At which strain along [110] under uniaxial stress the volume per atom of AgGaS2 (I-42d) reaches 20.96 Å³, within 0.01 Å³, is determined below by a series of PBEsol calculations in the unnamed code. The available runs are restricted to the settings -1.2, 0, +1.2 and +2.4 %.

The search starts at +1.2 %, where the result is 21.02 Å³.

The last value was too high. Because stretching a crystal usually gives it more volume, the search continued at 0 %, where the value is 20.96 Å³.

This lies within the tolerance, and the search is complete after two runs.